This memo reports a search among 12 crystals that contain silicon for one with a band gap of 1.69 eV, to within 0.30 eV. Candidates are calculated one after another with r2SCAN+D3(BJ) using the unnamed plane-wave code.

The table below lists the mean nearest-neighbour distance of each candidate, taken from earlier calculations.

| candidate | mean nearest-neighbour distance (Å) |
|---|---|
| SiO2 (P4_12_12) | 1.61 |
| TiVSi4 (Amm2) | 2.46 |
| Si4GeC5 (I-4m2) | 1.89 |
| Si2TeS3 (Cm) | 2.20 |
| SiO2 (C222_1) | 1.61 |
| SiGeSn2O8 (P-1) | 1.85 |
| SiS2 (CdI2 type) | 2.30 |
| TiSi (Pnma) | 2.46 |
| MgHfSi2O7 (C2) | 1.70 |
| Si3GeO8 (P3m1) | 1.61 |
| SiSn (wurtzite) | 2.59 |
| WSiGe (Cmmm) | 2.61 |

For crystals that contain silicon, earlier results link a larger mean nearest-neighbour distance to a smaller band gap in most cases. The choice of candidates follows that trend.

1. MgHfSi2O7 was calculated first and gives 5.55 eV.
2. That is too high, so a crystal with a larger mean nearest-neighbour distance is next: SiS2, with a mean nearest-neighbour distance of 2.30 Å. It gives 1.73 eV.

Target of 1.69 eV met. This crystal is the one the search was after.